Searching bismuth-doped crystals that contain sulfur for a target substitution energy

Which of 10 bismuth-doped crystals that contain sulfur has a substitution energy of 4.34 eV, within 0.10 eV? The substitution energy is calculated for one candidate at a time. The calculations use PBE+D3(BJ) in VASP.

The change in volume per atom of every candidate is known from earlier calculations. Here they are.

| candidate | crystal structure | defect | change in volume (%) |
|---|---|---|---|
| Sn3Se4S2 | P3m1 | Bi-doped, cell of 36 atoms | 0.8 |
| WSeS | P-6m2 | Bi-doped, cell of 36 atoms | 2.3 |
| SnS2 | CdI2 type | Bi-doped, −2.4% biaxial strain in the (0001) plane, cell of 27 atoms | 0.4 |
| PtSnS4 | P-3m1 | Bi-doped, +2% biaxial strain in the (0001) plane, cell of 24 atoms | -1.2 |
| VWSe2S2 | P-6m2 | Bi-doped, cell of 24 atoms | 1.3 |
| Hf3Ta2Se4S6 | P3m1 | Bi-doped, cell of 45 atoms | 0.4 |
| W2Mo2Se7S | P3m1 | Bi-doped, cell of 36 atoms | 3.4 |
| NbWSe2S2 | P3m1 | Bi-doped, cell of 24 atoms | 5.3 |
| TaNbSeS3 | P3m1 | Bi-doped, cell of 24 atoms | 4.8 |
| Ti2Sn2SeS7 | P3m1 | Bi-doped, cell of 36 atoms | 1.2 |

The choice is guided by earlier results. In bismuth-doped crystals that contain sulfur, the change in volume per atom and the substitution energy mostly rise together. A larger change in volume per atom points to a higher substitution energy.

1. The first candidate is Bi-doped NbWSe2S2. Its substitution energy comes out at 4.61 eV.
2. The result is above the target. A crystal with a smaller change in volume per atom is needed. Bi-doped TaNbSeS3 has a change in volume per atom of 4.8 %, and it gives 4.31 eV.

This crystal meets the target of 4.34 eV. The search is complete.